We seek the pressure at which the lattice parameter c of CsReO4 (I4_1/amd) reaches 13.9674 Å within 0.0300 Å, using calculations with PBEsol in GPAW. The accessible settings are limited to 0, 2, 4, 6 and 8 GPa.

Starting at 0 GPa, the result is 14.6176 Å. The value so far is too high. Since pressure usually shortens the lattice parameters, the next setting is 2 GPa, which gives 14.3982 Å. A linear estimate from the last two runs puts the target at about 5.9 GPa. The nearest setting available is 6 GPa, which gives 14.0915 Å. From a straight line through the last two results, the target lies at about 7.6 GPa. We run at 8 GPa, the nearest setting available, and obtain 13.9767 Å. This is within tolerance of the target, and the search ends.

Below, each run is listed in the order in which it was carried out.

| pressure (GPa) | c (Å) |
|---|---|
| 0 | 14.6176 |
| 2 | 14.3982 |
| 6 | 14.0915 |
| 8 | 13.9767 |